Finding a crystal with a target minimum optical phonon frequency among crystals of space group Pmm2

We searched 12 crystals of space group Pmm2 for one with a minimum optical phonon frequency of 57 cm⁻¹, to within 3 cm⁻¹. Candidates were calculated one after the other with SevenNet-l3i5 in SevenNet 0.13.0.

For each candidate, the bulk modulus is already known from earlier calculations, as listed below.

```json
[
  {"candidate": "HfTi2WSi4", "bulk modulus (GPa)": 138.88},
  {"candidate": "Zr2HfTiN4", "bulk modulus (GPa)": 250.67},
  {"candidate": "CuIrW2", "bulk modulus (GPa)": 283.71},
  {"candidate": "BaZr2PbO6", "bulk modulus (GPa)": 124.88},
  {"candidate": "Cu5PdSn2", "bulk modulus (GPa)": 114.27},
  {"candidate": "Cu3Pd3Sn2", "bulk modulus (GPa)": 126.00},
  {"candidate": "InCuAg2", "bulk modulus (GPa)": 94.25},
  {"candidate": "AlIn5Sb2As4", "bulk modulus (GPa)": 46.90},
  {"candidate": "ZrNi6Mo", "bulk modulus (GPa)": 188.14},
  {"candidate": "TaNbNi6", "bulk modulus (GPa)": 205.75},
  {"candidate": "ZrTaNb2N4", "bulk modulus (GPa)": 292.69},
  {"candidate": "VWCN", "bulk modulus (GPa)": 367.02}
]
```

For crystals of space group Pmm2, earlier results indicate that the minimum optical phonon frequency is mostly higher where the bulk modulus is higher. The choice of candidates follows this trend.

The search begins with Cu5PdSn2. Its minimum optical phonon frequency is 71 cm⁻¹. The value lies above the target. A crystal with a lower bulk modulus is therefore next: InCuAg2, whose bulk modulus is 94.25 GPa. It gives 59 cm⁻¹. The search is complete: this is the crystal being looked for.